The share of Se replaced by S at which the Young's modulus of Zn2AlAgSe4 (I-42m) reaches 61.92 GPa within 0.40 GPa is sought. It is determined by PET-MAD-S 1.6 calculations with UPET 0.3.1. Calculations can be carried out only at 0, 25, 50, 75 and 100 %.

A first run is made at 100 %, giving 68.74 GPa. The opening run at the outermost setting gave too high a value. The search was accordingly continued on the only side left, with 50 %, for which 63.83 GPa was obtained.

The linear estimate based on the last two runs is 31 %. Taking the nearest available setting, 25 %, yields 62.10 GPa. This is within the tolerance, and the search ends.